This search looks for the strain along [11-20] under uniaxial stress at which the mean nearest-neighbour distance of ZrNbN2 (P-6m2) equals 2.2251 Å within 0.0009 Å. Each run is a PBE calculation in Quantum ESPRESSO. In this workflow I am limited to the settings 0, +1.2, +2.4 and +3.6 %.

The run at +1.2 % comes first and gives 2.2305 Å. That is too high, and one run does not tell me which way to go, so I make a second run at +3.6 %. It gives 2.2187 Å. A straight line through the last two runs reaches the target at about +2.3 %. The nearest available setting is +2.4 %, which gives 2.2247 Å. That is within the tolerance, so the search stops here.